### In-plane stress of ZrPtGe (half-Heusler) as a function of biaxial strain in the (111) plane

Target: an in-plane stress of -2.589 GPa ± 0.500 GPa for ZrPtGe (half-Heusler), by adjusting the biaxial strain in the (111) plane. Calculations: PBE, GPAW. Only the settings -2, -1, +1 and +2 % are available for runs.

The search begins at +2 %, with a result of 4.929 GPa. The current result is too high, and more stretching needs more tensile stress. The search therefore moves to +1 % and obtains 2.550 GPa. The last two runs, joined by a straight line, point to about -1.2 %. The closest setting we can use is -1 %, giving -2.708 GPa. This is within the tolerance, so the search ends.